At which biaxial strain in the (0001) plane does the volume per atom of FeIr3Sn4 (R3) reach 16.96 Å³, within 0.01 Å³? I answered this with PBEsol calculations in the unnamed plane-wave code. The only settings available for runs are 0, +0.8, +1.6 and +2.4 %.

The first run, at 0 %, gives 16.91 Å³. The result so far is too low. Since stretching a crystal usually gives it more volume, I moved to +0.8 %, which gives 16.96 Å³. This meets the target of 16.96 Å³ within the tolerance, and I stopped after two runs.